# Finding the biaxial strain in the (0001) plane at which ZrSiC2 (P3m1) reaches a given volume per atom

Question: which biaxial strain in the (0001) plane gives ZrSiC2 (P3m1) a volume per atom of 13.628 Å³, to within 0.030 Å³? Runs with the unnamed code at the r2SCAN level settle it. The calculations are limited to -1.6, -0.8, 0, +0.8 and +1.6 %.

First result: 13.327 Å³, at 0 %. The value so far is too low. Since stretching a crystal usually gives it more volume, the next setting is +0.8 %, which gives 13.487 Å³. From a straight line through the last two runs, the estimate is +1.50 %. The run at +1.6 %, nearest to it, gives 13.647 Å³. The result is within tolerance, which ends the search after three runs.

Every run, listed in the order it was made:

```
strain (%)  volume per atom (Å³)
0                         13.327
0.8                       13.487
1.6                       13.647
```